This search goes through 14 crystals of space group I-4m2 one at a time, calculating the maximum zone-centre phonon frequency without LO shift with LDA in GPAW 26.7.0, until one reaches 843 cm⁻¹ within 20 cm⁻¹. The volume per atom of each candidate is known from earlier calculations:

```json
[
  {"candidate": "In3SbAs2", "volume per atom (Å³)": 29.2},
  {"candidate": "GaB2SbAs2", "volume per atom (Å³)": 17.5},
  {"candidate": "Al2BAs2P", "volume per atom (Å³)": 18.4},
  {"candidate": "HfTiO4", "volume per atom (Å³)": 12.3},
  {"candidate": "GaIn2SbAs2", "volume per atom (Å³)": 27.4},
  {"candidate": "Sc2SeS2", "volume per atom (Å³)": 22.7},
  {"candidate": "Sc2SeO2", "volume per atom (Å³)": 15.4},
  {"candidate": "HfGeO4", "volume per atom (Å³)": 12.0},
  {"candidate": "Ga3SbAs2", "volume per atom (Å³)": 24.0},
  {"candidate": "AlGa2SbP2", "volume per atom (Å³)": 22.4},
  {"candidate": "ZrGeO4", "volume per atom (Å³)": 12.1},
  {"candidate": "Ga2InSb3", "volume per atom (Å³)": 29.5},
  {"candidate": "Al2InAs2P", "volume per atom (Å³)": 23.0},
  {"candidate": "TiSi2C3", "volume per atom (Å³)": 11.0}
]
```

Among crystals of space group I-4m2, a larger volume per atom has mostly gone with a lower maximum zone-centre phonon frequency without LO shift in earlier results. The search uses this as a guide.

A first run on Sc2SeO2 returns a maximum zone-centre phonon frequency without LO shift of 601 cm⁻¹. That is too low, so a crystal with a smaller volume per atom is next: HfGeO4, whose volume per atom is 12.0 Å³. It gives 765 cm⁻¹. Below target, hence a candidate with a smaller volume per atom: TiSi2C3, with 11.0 Å³, giving 835 cm⁻¹. This crystal meets the target of 843 cm⁻¹, so no further candidates need checking.